Finding the biaxial strain in the (0001) plane at which Li3P (P6_3/mmc) reaches a target minimum optical phonon frequency

We want a minimum optical phonon frequency of 133 cm⁻¹ for Li3P (P6_3/mmc), within 1 cm⁻¹. The setting to change is the biaxial strain in the (0001) plane. All runs are PBEsol calculations in SIESTA. Only a fixed set of settings can be used. These are -2, -1, 0, +1 and +2 %.

We begin with -1 % and obtain 130 cm⁻¹. We are below the target. To find the direction, we also run at 0 %. This gives 128 cm⁻¹. By a straight line through the last two runs, the target lies near -2.5 %. The nearest setting is -2 %. It yields 133 cm⁻¹. That is within the tolerance, so the search stops here.